We search 13 crystals that contain mercury for one with an elastic constant C12 of 36.85 GPa to within 1.00 GPa. Candidates are calculated one after another using Stillinger-Weber in LAMMPS 22 Jul 2025.

Earlier calculations provide the mean nearest-neighbour distance for every candidate. These values are collected below.

| candidate | structure | mean nearest-neighbour distance (Å) |
|---|---|---|
| ZnHg7Te5Se3 | R3m | 2.6826 |
| Cd4HgSe5 | I-4m2 | 2.6216 |
| Zn2CdHgTe4 | I-4 | 2.6884 |
| CdHg4S5 | I-4m2 | 2.5340 |
| Cd3Hg3Te4Se2 | P3m1 | 2.7141 |
| Zn3Hg2Se2S3 | R3m | 2.4157 |
| Hg4Te2SeS | P3m1 | 2.6541 |
| Hg6Te3SeS2 | P31m | 2.6195 |
| Zn4Hg2SeS5 | P3m1 | 2.3863 |
| Hg6TeSe3S2 | P3m1 | 2.5982 |
| Cd4HgSe5 | I-4 | 2.6212 |
| Hg6TeSe4S | P3m1 | 2.6236 |
| Zn3HgTe3Se | R3m | 2.6134 |

In crystals that contain mercury, as earlier results show, those with a larger mean nearest-neighbour distance mostly have a lower elastic constant C12. The search is directed accordingly. We start with Hg6TeSe4S, which gives 39.08 GPa. With the result above the target, we continue with Hg4Te2SeS, whose mean nearest-neighbour distance is larger at 2.6541 Å. It gives 38.86 GPa. The value exceeds the target, so we turn to a larger mean nearest-neighbour distance and calculate ZnHg7Te5Se3 (2.6826 Å), which yields 36.52 GPa. This value agrees with the target of 36.85 GPa within the tolerance, so this crystal is the one looked for.